At which share of S replaced by Se does the maximum zone-centre vibration frequency of PtS2 (single layer) come to 346.4 cm⁻¹, within 4.0 cm⁻¹? I settle this with PBEsol calculations in GPAW. My calculations are restricted to the settings 0, 25, 50, 75 and 100 %, so I cannot evaluate any value in between.

At 100 %, the first calculation yields 230.1 cm⁻¹. Because the starting setting was already at the edge of the range and its result was too low, the search can only move in one direction. I take 50 % and obtain 334.1 cm⁻¹. Moving in the same direction, I run next at 0 % and obtain 348.1 cm⁻¹. That meets the target of 346.4 cm⁻¹ within the tolerance, and the search ends after three runs.

The table below lists all runs described above, in the order in which I made them.

| share replaced (%) | max. vibration at Γ (cm⁻¹) |
|---|---|
| 100 | 230.1 |
| 50 | 334.1 |
| 0 | 348.1 |